Among 9 crystals of space group Amm2, we look for one whose band gap comes to 5.830 eV, allowing 0.100 eV either way. We calculate the band gap with G0W0@r2SCAN in VASP, one crystal at a time. The crystal structures used here were relaxed beforehand with a different method, HSE06.

For each candidate, the mean atomic mass is already available. The table below lists it.

<table>
<tr><th>candidate</th><th>mean atomic mass (u)</th></tr>
<tr><td>Li8ZrSnO8</td><td>21.9</td></tr>
<tr><td>TlSbF8</td><td>47.8</td></tr>
<tr><td>Li8SiSnO8</td><td>18.4</td></tr>
<tr><td>TaTlF8</td><td>53.7</td></tr>
<tr><td>Mg4GaInAg2S8</td><td>47.1</td></tr>
<tr><td>Li8TiSnO8</td><td>19.4</td></tr>
<tr><td>CdCu2SnSe2S2</td><td>72.5</td></tr>
<tr><td>VTlF8</td><td>40.7</td></tr>
<tr><td>NbTlF8</td><td>44.9</td></tr>
</table>

Among crystals of space group Amm2, a higher mean atomic mass mostly goes together with a smaller band gap, as earlier results show. This gives us a useful hint for choosing the next candidate. To begin, we calculate Li8SiSnO8 and obtain a band gap of 6.421 eV. Since the value exceeds the target, the next candidate should have a higher mean atomic mass. The calculation for Li8ZrSnO8, whose mean atomic mass is 21.9 u, gives 5.829 eV. This falls within the tolerance, so the search is complete after two runs, and this crystal is our answer.